I had 13 crystals of space group P4/mmm and wanted one with a longitudinal speed of sound of 4.508 km/s, give or take 0.100 km/s. Using r2SCAN in the unnamed plane-wave code, I calculated the longitudinal speed of sound for one candidate after another.

The table below lists the volume per atom for every candidate, taken from earlier calculations.

| candidate | volume per atom (Å³) |
|---|---|
| TiIr2W | 14.9 |
| Nb2SiC | 14.1 |
| Li2MgBi | 20.9 |
| GaInS2 | 20.2 |
| ScAl2GaN4 | 9.4 |
| Ta2IrW | 16.5 |
| NbW3 | 16.3 |
| Ba2ZrHfO6 | 14.7 |
| BaSrSbCl | 37.2 |
| Gd4BiSbO4 | 20.6 |
| AgIr2W | 15.4 |
| NiW | 13.1 |
| Al4Ni3Ru | 12.1 |

Earlier results offer a useful hint for crystals of space group P4/mmm. Those with a larger volume per atom mostly have a lower longitudinal speed of sound, so I chose with that in mind.

I began with Al4Ni3Ru and got 7.026 km/s. Since the value is too high, I chose Li2MgBi, with a volume per atom of 20.9 Å³, which is larger. The result is 3.823 km/s. Drawing a straight line through the last two results, I expect the target near a volume per atom of 19.0 Å³. The closest candidate left is GaInS2, at 20.2 Å³, which gives 4.601 km/s. That value is what I was looking for, so the search ends with this crystal.